At which biaxial strain in the (10-10) plane does the phonon-limited electron mobility at 300 K in the strained plane of Al4C3 (R-3m) come to 98.4 cm²/(V s), within 7.0 cm²/(V s)? Runs with r2SCAN in VASP were made to find out. Mobilities combine HSE06 bands (VASP) with GGA electron–phonon couplings (Quantum ESPRESSO). Runs were possible only at the following settings: -3, -2, -1 and 0 %.

The first run, at 0 %, gave 233.9 cm²/(V s). With the first run already at the end of the available settings and its result too high, only one side was left to search. The run at -1 % followed and gave 166.8 cm²/(V s). The last two runs, joined by a straight line, met the target near -2.0 %. The next run used -2 %, as near as was available, and gave 120.9 cm²/(V s). The direction was right but the step too short. The next run, at -3 %, gave 95.6 cm²/(V s). The result fell within the tolerance, and no further runs were needed. By interpolation, 98.4 cm²/(V s) itself corresponded to about -2.89 %.